This workflow searches for the biaxial strain in its plane that brings the maximum zone-centre phonon frequency without LO shift of GaSbTeSe2 (single layer) to 220 cm⁻¹ (tolerance 1 cm⁻¹). Each run is an LDA calculation in CP2K 2026.2. No intermediate settings are available, as runs are limited to 0, +1.5, +3 and +4.5 %.

The search begins with a run at +1.5 %. The result is 214 cm⁻¹. Too low. A single run cannot indicate the direction of change, so we try +3 % next, which gives 207 cm⁻¹. A linear estimate from the last two results puts the target at roughly +0.2 %, so the next run is at 0 %. It gives 221 cm⁻¹. This lies within the tolerance, so the search ends.